A target Young's modulus among crystals that contain cadmium

Among 12 crystals that contain cadmium, we look for one with a Young's modulus of 43.0 GPa within 3.0 GPa, calculating the Young's modulus with MACE-MPA-0 in MACE 0.3.16 for one candidate at a time. Previous calculations already determine the mean nearest-neighbour distance for every candidate, which the table summarises.

```
candidate    structure  mean nearest-neighbour distance (Å)
Mg3CdO4           Amm2                                 2.01
AlGaCd3SnO8         Cm                                 2.02
MgZn2CdTe4        P3m1                                 2.75
Zn3CdSn2O8          Pm                                 2.02
CaCdAsI           Pmm2                                 2.77
Mn3CdTe4         P-3m1                                 2.92
Ca3CdC4O12         P-1                                 1.51
MgMnCd2S4           Pm                                 2.47
MnCdTe2          P-3m1                                 2.96
CdAgAsO4          Cmcm                                 1.89
Zn2Cd2HgS5         R3m                                 2.46
Zn2CdHgS4           Cm                                 2.41
```

The choice follows a trend from earlier results for crystals that contain cadmium: where the mean nearest-neighbour distance is larger, the Young's modulus is mostly lower.

1. Our first calculation, for CaCdAsI, gives a Young's modulus of 13.2 GPa.
2. This is too low, so we turn to a crystal with a smaller mean nearest-neighbour distance: Zn2CdHgS4, with 2.41 Å, which gives 56.4 GPa.
3. A straight line through the last two results puts the target at a mean nearest-neighbour distance of about 2.52 Å. Of the remaining candidates, MgMnCd2S4 comes closest, with 2.47 Å, and gives 40.6 GPa.

With this value within the tolerance, the search has found its crystal after three runs.